Adjusting the biaxial strain in the (110) plane to set the band gap of Ca2OsH6 (Fm-3m)

We seek the biaxial strain in the (110) plane at which Ca2OsH6 (Fm-3m) has a band gap of 3.08 eV, to within 0.01 eV, and determine it with r2SCAN calculations in VASP. For this question the available settings are -1, 0, +1 and +2 %, and the answer must be drawn from among them.

The first run, at +2 %, gives 2.98 eV.

The first run used a setting at one end of the available range, and its value came out too low. Only the settings on one side of it therefore remain, and the next is 0 %, which gives 3.06 eV.

The step was in the right direction but too short. A run further on, at -1 %, gives 3.08 eV.

This lies within the tolerance of the target, so the search ends after three runs.